Screening crystals of space group Pmmm for a crystal with a given density

We search 11 crystals of space group Pmmm for a density of 10.6 g/cm³, within 0.4 g/cm³, running PET-OMAD-S in UPET for one candidate at a time.

The table below gives the known mean atomic mass of every candidate.

```
candidate   mean atomic mass (u)
Al2AsP                        40
ReW2TeO12                     55
CoCuAgSn                      87
Ge8Te7S                       94
Na6CS                         23
ZrVSi2                        50
HfTaB4                        67
HfNbB4                        52
Na6SiTe                       37
Hf2TaNbSi4                    93
Ta2NbWGe8                    102
```

Earlier results for crystals of space group Pmmm point to a trend. A higher mean atomic mass mostly comes with a higher density, so we pick candidates accordingly.

The calculation for Al2AsP, our first candidate, gives a density of 3.9 g/cm³. The result is below the target, which points to a crystal with a higher mean atomic mass. For CoCuAgSn, with a mean atomic mass of 87 u, the value obtained is 10.0 g/cm³. A straight line through the last two results puts the target at a mean atomic mass of about 92 u. Of the remaining candidates, Hf2TaNbSi4 comes closest, with 93 u, and gives 9.5 g/cm³. The rule of thumb fails for Hf2TaNbSi4, whose result moved away from the target. The mean atomic mass alone does not settle it, so we keep going. Because the result is too low, Ta2NbWGe8 is calculated next. Its mean atomic mass of 102 u is higher, and it yields 10.8 g/cm³. This crystal meets the target, and the search ends after four runs.